Finding the pressure at which In2SeS (P6_3mc) reaches a target band gap

At which pressure does the band gap of In2SeS (P6_3mc) come to 1.099 eV, within 0.010 eV? This was determined from SCAN calculations in VASP 6.6.1. All calculations were performed on structures relaxed beforehand with PBE+D3(BJ). Only the settings 0, 1, 2 and 4 GPa are accessible in the present set of runs.

A first calculation at 1 GPa results in 0.888 eV. To establish a direction after this too-low value, we calculated at 2 GPa, obtaining 0.953 eV.

From a straight line through the two most recent points, the target lies at roughly 4.2 GPa. At 4 GPa, the closest setting available, we obtain 1.102 eV. Since this result is within the tolerance, no further runs were needed. In total, the search took three runs.

The runs described above are listed below in the order in which they were performed.

\begin{tabular}{lr}
\hline
pressure (GPa) & band gap (eV) \\
\hline
1 & 0.888 \\
2 & 0.953 \\
4 & 1.102 \\
\hline
\end{tabular}